We want the biaxial strain in the (001) plane at which the mean nearest-neighbour distance of BaTa2PbO6 (P4/mmm) comes to 2.2254 Å, give or take 0.0010 Å. Calculations with MACE-MPA-0 in MACE should tell us. Keep in mind that the calculations can only be done at -2, -1, 0, +1 and +2 %.

We start at 0 % and get 2.2190 Å.

So far the result is too low. We know that stretching a crystal usually moves its atoms apart, so that points to +1 % as the next setting. It gives 2.2252 Å.

That result is within the tolerance, which wraps up the search after two runs.